Which of the crystals that contain scandium has the wanted formation energy

Using PBEsol in VASP, candidates among 10 crystals that contain scandium are calculated one by one until one has a formation energy within 0.10 eV/atom of -3.21 eV/atom. Earlier calculations give the following values of mean nearest-neighbour distance for the candidates.

<table>
<tr><th>candidate</th><th>structure</th><th>mean nearest-neighbour distance (Å)</th></tr>
<tr><td>ScGaSiGeO7</td><td>P1</td><td>1.7498</td></tr>
<tr><td>Y2Sc2AlInN6</td><td>Cm</td><td>2.2313</td></tr>
<tr><td>ScAlFe4N2</td><td>P-6m2</td><td>2.1030</td></tr>
<tr><td>Sc6FeTe2</td><td>P-62m</td><td>2.7911</td></tr>
<tr><td>ScPbO3</td><td>cubic perovskite</td><td>2.2161</td></tr>
<tr><td>ScTaO4</td><td>P-4m2</td><td>2.0150</td></tr>
<tr><td>ScGa2N3</td><td>Immm</td><td>2.1057</td></tr>
<tr><td>YScNb2O8</td><td>I-4</td><td>1.9399</td></tr>
<tr><td>Sc2FeRuO6</td><td>R3</td><td>1.9986</td></tr>
<tr><td>ScAlBiN3</td><td>P3m1</td><td>2.2190</td></tr>
</table>

For crystals that contain scandium, earlier results suggest that a larger mean nearest-neighbour distance mostly comes with a higher formation energy. The candidates are picked with this in mind.

Starting with ScPbO3, the result is -2.01 eV/atom.

To bring the value down, YScNb2O8 is taken next, since its mean nearest-neighbour distance is smaller (1.9399 Å). The result is -3.22 eV/atom.

This is the crystal that was looked for, so the search ends here.